Using PBEsol in GPAW 26.7.0, we calculate the shear modulus of 12 crystals of space group P31m one by one until we find a shear modulus of 51.31 GPa within 1.00 GPa.

Before starting, it helps to collect what earlier calculations tell us about the mean nearest-neighbour distance of each candidate:

| candidate | mean nearest-neighbour distance (Å) |
|---|---|
| Al6SbAs3P2 | 2.4290 |
| AlGa5As6 | 2.4593 |
| Al3GaB2As6 | 2.2355 |
| Si6Ge5C | 2.1882 |
| AlGa2Ag3S6 | 2.4098 |
| Hg6TeS5 | 2.5728 |
| Al3Ga2BAs6 | 2.2958 |
| Al5GaAs6 | 2.4585 |
| Al2GaAg3S6 | 2.4049 |
| Zn6TeS5 | 2.3422 |
| Ga6SbAs5 | 2.4765 |
| Si5GeSn3C9 | 1.9275 |

Among crystals of space group P31m, a larger mean nearest-neighbour distance has so far mostly gone with a lower shear modulus. This guides the choice of the next candidate.

We start with AlGa5As6 and obtain 40.44 GPa.

As the value falls short of the target, the next candidate is chosen with a smaller mean nearest-neighbour distance. This is Al2GaAg3S6 (2.4049 Å), which yields 33.13 GPa.

Here the trend breaks down: Al2GaAg3S6 ends up further from the target. We keep in mind that the mean nearest-neighbour distance is only a rough guide and continue. With the value too low, the next choice is Al3Ga2BAs6, which has a smaller mean nearest-neighbour distance of 2.2958 Å and gives 45.23 GPa.

A linear estimate from the last two points suggests a mean nearest-neighbour distance near 2.2410 Å. The closest remaining candidate is Al3GaB2As6, at 2.2355 Å, which gives 51.76 GPa.

So this is the crystal we were looking for.